At which biaxial strain in the (001) plane does the volume per atom of AlAs (zinc blende) come to 22.254 Å³, within 0.060 Å³? Calculations with PBEsol in GPAW are used to answer this. Runs can be performed at -4.5, -3, -1.5 and 0 %, and at no other setting.

At -1.5 %, the first run yields 22.615 Å³. It is known that stretching a crystal usually gives it more volume. As the value was too high, the search moved to -3 %, and the result was 22.243 Å³. This meets the target within the tolerance. In total, two runs were needed.